## Finding the biaxial strain in the (100) plane that gives PdRuGe2 (Pmn2_1) a desired strain normal to the plane

To find out which biaxial strain in the (100) plane gives PdRuGe2 (Pmn2_1) a strain normal to the plane of -1.4 %, within 0.2 %, we carry out a series of r2SCAN calculations in VASP 6.6.1. Calculations are available only at the following settings: -1.5, -0.75, +0.75 and +1.5 %.

At -0.75 %, the first run gives 0.9 %.

With the result too high, we can rely on a simple physical fact: a crystal that is stretched in a plane usually gets thinner across it. The setting that this suggests next is +1.5 %, and it gives -1.5 %.

The result lies within the tolerance of the target value, so no further runs are needed.

An interpolation between the runs places the exact value of -1.4 % at roughly +1.406 %.